Question: what strain along [110] under uniaxial stress gives Cd5Te4Se (I-4) a mean nearest-neighbour distance of 2.716 Å, within 0.001 Å? The runs below use LDA as implemented in SIESTA. The settings I can compute are limited to 0, +1.5, +3 and +4.5 %.

I start at 0 % and obtain 2.711 Å.

Result so far: too low. It is known that stretching a crystal usually moves its atoms apart, which points to +3 %. That run gives 2.716 Å.

It matches the target of 2.716 Å within the tolerance. Search complete.